This entry records a search for the pressure at which CdS (zinc blende) attains a lattice parameter a of 5.64 Å to within 0.01 Å, using PBEsol in ABINIT 10.8.3. For this question the available runs cover 0, 2, 4 and 8 GPa only.

The first run, at 0 GPa, gives 5.83 Å. So far the result is too high. It is known that pressure usually shortens the lattice parameters, so 4 GPa is the natural next step, and it gives 5.72 Å. Taking a straight line through the previous two runs, the target falls at about 6.9 GPa, and the closest setting that can be used, 8 GPa, produces 5.63 Å. This meets the target of 5.64 Å within the tolerance, and the search is complete.